# Target minimum direct gap: a search over crystals of space group R-3m

The aim is to find, among 11 crystals of space group R-3m, one with a minimum direct gap of 0.88 eV (tolerance 0.20 eV). Each candidate is calculated in turn with HSE06@PBE in GPAW. All crystal structures had been relaxed with PBEsol before these calculations. The mean atomic mass is already known for all candidates:

```json
[
  {"candidate": "BaHgF4", "mean atomic mass (u)": 68.99},
  {"candidate": "Pb2TeS", "mean atomic mass (u)": 143.51},
  {"candidate": "RbYS2", "mean atomic mass (u)": 59.62},
  {"candidate": "Ca2NCl", "mean atomic mass (u)": 32.40},
  {"candidate": "Al3NO3", "mean atomic mass (u)": 20.42},
  {"candidate": "MgSnN2", "mean atomic mass (u)": 42.76},
  {"candidate": "KHF2", "mean atomic mass (u)": 19.53},
  {"candidate": "BaCaF4", "mean atomic mass (u)": 42.23},
  {"candidate": "CsLuS2", "mean atomic mass (u)": 93.00},
  {"candidate": "K4TaInCl12", "mean atomic mass (u)": 48.75},
  {"candidate": "Na2BrF", "mean atomic mass (u)": 36.22}
]
```

For crystals of space group R-3m, earlier results mostly pair a higher mean atomic mass with a smaller minimum direct gap, and this guides the search.

The first candidate is KHF2, with a minimum direct gap of 8.84 eV. Too high. Next is Pb2TeS, with the higher mean atomic mass of 143.51 u, giving 0.84 eV. The target, 0.88 eV, is met within tolerance, so the search ends with this crystal after two runs.